# Finding the biaxial strain in the (111) plane that gives ZnSe (zinc blende) the minimum optical phonon frequency we want

We run Quantum ESPRESSO with PBEsol on ZnSe (zinc blende) and change the biaxial strain in the (111) plane until the minimum optical phonon frequency lands on 198.0 cm⁻¹, within 1.0 cm⁻¹. The runs are limited to -2, -1, +1 and +2 %, and nothing in between.

Our first try is at +1 %, and it comes out at 204.4 cm⁻¹. That is too high, and one run doesn't tell us which way to go, so we try +2 % next, which gives 197.9 cm⁻¹. That falls inside the tolerance around the target, and we are done after two runs. We can interpolate between the runs to find where exactly 198.0 cm⁻¹ falls: at about +1.98 %.